Using VASP at the r2SCAN+rVV10 level, we calculate the mean nearest-neighbour distance of 13 crystals that contain selenium one at a time until a value of 2.8162 Å, within 0.0090 Å, is found.

For each candidate, the mean atomic mass is available in advance and is shown below.

```
candidate	structure	mean atomic mass (u)
ZrPtSe4	P-3m1	100.4
Cd2TeSe	P4/nmm	107.8
ReMo3Se8	Pmm2	92.2
SnSeS	P-3m1	76.6
TiSe2	CdI2 type	68.6
MgSnTeSe	P-6m2	87.4
WTeSe	P-3m1	130.1
Al4TeSe2S	P3m1	53.2
WMoTeSeS2	P3m1	91.7
Sn4Te2Se3S2O	Pm	87.3
TiSn2Se3S3	Cm	68.7
Mo4Te7Se	P3m1	113.0
CdHgSeS	Pmm2	106.0
```

Earlier results for crystals that contain selenium indicate that those with a higher mean atomic mass mostly also have a larger mean nearest-neighbour distance, and this trend guides the choice of candidates. The first candidate, MgSnTeSe, gives a mean nearest-neighbour distance of 2.7243 Å. The result is below the target, so Cd2TeSe, with a higher mean atomic mass of 107.8 u, is calculated next and gives 2.8215 Å. This crystal therefore meets the criterion of 2.8162 Å, and the search concludes after two runs.